This exercise finds the biaxial strain in the plane normal to [001] giving Bi2Te2Se (R-3m) a volume per atom of 34.00 Å³, within 0.04 Å³. All runs are r2SCAN+rVV10 calculations in the unnamed code. The calculations can be set up for the following settings and no others: -4.8, 0, +1.22, +3.47 and +3.89 %.

Starting at 0 % gives 32.98 Å³.
So far the result is too low. We know that stretching a crystal usually gives it more volume. This points to +3.47 % as the next setting, which gives 33.90 Å³.
Fitting a straight line to the last two results puts the target near +3.85 %. The run at +3.89 %, the nearest setting, gives 34.00 Å³.
The result lies within the tolerance, and the target of 34.00 Å³ is met after three runs.